# Search over biaxial strain in its plane for a chosen band gap of ZrPI (single layer)

At what biaxial strain in its plane does the band gap of ZrPI (single layer) come to 1.819 eV within 0.010 eV? I determined this with PBEsol calculations in the unnamed plane-wave code. The available runs cover 0, +1, +2 and +3 % and nothing in between.

At 0 % the result is 1.598 eV.

My first run used a setting at one end of the available range, and the value came out too low. That left only the settings on one side. I ran +1 % next, and it gave 1.678 eV.

The linear estimate from the last two points is +2.8 %. I take +3 % as the nearest available setting. It gives 1.824 eV.

This lies close enough to the target of 1.819 eV, and I stopped after three runs.